## Maximum zone-centre phonon frequency without LO shift of crystals of space group P3m1 and selection of a candidate

A crystal with a maximum zone-centre phonon frequency without LO shift of 149.5 cm⁻¹, within a tolerance of 10.0 cm⁻¹, is sought among 11 crystals of space group P3m1. Calculations are performed one crystal at a time, with PET-MAD-S 1.6+D3(BJ) in UPET 0.3.1.

The mean atomic mass is known for all candidates, as shown in the table.

| candidate | mean atomic mass (u) |
|---|---|
| In6As5P | 91 |
| In4SeS3 | 79 |
| Al3As2P | 44 |
| CuAuIBr | 117 |
| Mg3CdSeS3 | 45 |
| HfGeSeS3 | 71 |
| Ga2InSb3 | 103 |
| BaCd2SeC | 91 |
| HgCdTe2 | 142 |
| CuBiSbCl | 107 |
| Ga2InAs3 | 80 |

The choice of candidates is guided by earlier results for crystals of space group P3m1, in which a higher mean atomic mass mostly goes with a lower maximum zone-centre phonon frequency without LO shift.

The search begins with Ga2InAs3, giving 257.6 cm⁻¹. As the last result is too high, CuBiSbCl, with a higher mean atomic mass (107 u), was calculated next and gave 198.6 cm⁻¹. To bring the value down, the search moved to a higher mean atomic mass: CuAuIBr, with 117 u, gave 174.4 cm⁻¹. Since the value was above the target, HgCdTe2 was tried next, with a higher mean atomic mass of 142 u. The result was 146.8 cm⁻¹. The result lies within the tolerance, and the crystal is taken as the one that was looked for.